**A crystal with a set minimum direct gap, sought among crystals of space group Cm**

Target: a minimum direct gap of 0.540 eV, within 0.070 eV, among 9 crystals of space group Cm. Each candidate is calculated in turn with PBE+D3(BJ) in CP2K. Relaxation of the structures was done earlier, with PBE, a different method.

For guidance, the already known mean atomic mass of every candidate is tabulated below.

```
candidate	mean atomic mass (u)
AlGa3B2P6	37.0
Al5GaP6	32.5
MgZn2Cd3O6	49.0
Al2GaInN4	36.8
Al5BP6	27.6
Ga3AlAs4	67.0
Al8GaInP10	35.5
AlGaO3	28.9
Ga8As7P	69.6
```

Previous results for crystals of space group Cm indicate that a higher mean atomic mass mostly comes with a smaller minimum direct gap. Candidates were chosen with this in mind.

1. A first calculation, for Al5GaP6, gives 2.031 eV.
2. Since the last value exceeds the target, a candidate with a higher mean atomic mass is chosen. Ga3AlAs4 (67.0 u) gives 0.365 eV.
3. To bring the result up, MgZn2Cd3O6 is calculated next, with a lower mean atomic mass of 49.0 u. It gives 0.371 eV.
4. The result is too low, so a crystal with a lower mean atomic mass is taken next: AlGa3B2P6, with 37.0 u. It gives 1.471 eV.

Between 37.0 u and 49.0 u is where the mean atomic mass of the wanted crystal is expected to lie, according to the results obtained and the rule followed. No untried candidate is found there, so the search is ended without a match. Of the crystals computed, MgZn2Cd3O6 came closest, at 0.371 eV. In total, four runs were made.